Goal: the strain along [001] under uniaxial stress where LaAl2BiO6 (I-42m)'s mean nearest-neighbour distance comes to 2.0061 Å, within 0.0005 Å. Calculations are done with PBEsol in VASP 6.6.1. The available settings are -1.5, -1, -0.5 and 0 %, and no others.

The calculation at 0 % comes first. It gives 2.0161 Å. At this point the value is too high. The next setting follows from a known fact: stretching a crystal usually moves its atoms apart. So we take −1 %. This gives 2.0096 Å.

The last two runs give a straight line. It reaches the target at about −1.54 %. We run at −1.5 %, the nearest setting, and get 2.0063 Å. This meets the target 2.0061 Å. No further runs are needed.